Using PBE in SIESTA 5.4.2, I calculate the effective hole mass of 8 crystals that contain molybdenum one at a time until one gives 0.76 mₑ within 0.01 mₑ. The calculations start from structures previously relaxed with PBE+D3(BJ).

For each candidate, the minimum direct gap is available from earlier calculations:

\begin{tabular}{lrr}
\hline
candidate & structure & minimum direct gap (eV) \\
\hline
W2MoSe2S4 & Cm & 1.44 \\
WMoTe2Se2 & P-6m2 & 0.80 \\
WMo3S8 & P-6m2 & 1.61 \\
WMoSe2S2 & P-6m2 & 1.25 \\
W2Mo2SeS7 & Cm & 1.39 \\
W3MoS8 & Imm2 & 1.59 \\
W3MoSe8 & Pmm2 & 1.18 \\
WMoSe2S2 & Pm & 1.46 \\
\hline
\end{tabular}

For crystals that contain molybdenum, a larger minimum direct gap has mostly gone with a smaller effective hole mass in earlier results, and this guided my choice. My first calculation is for W3MoSe8 and gives 0.83 mₑ. The result is too high. I move to a larger minimum direct gap and try WMoSe2S2 (Pm) (1.46 eV), which gives 0.75 mₑ. After two runs, WMoSe2S2 (Pm) reaches the target with 0.75 mₑ.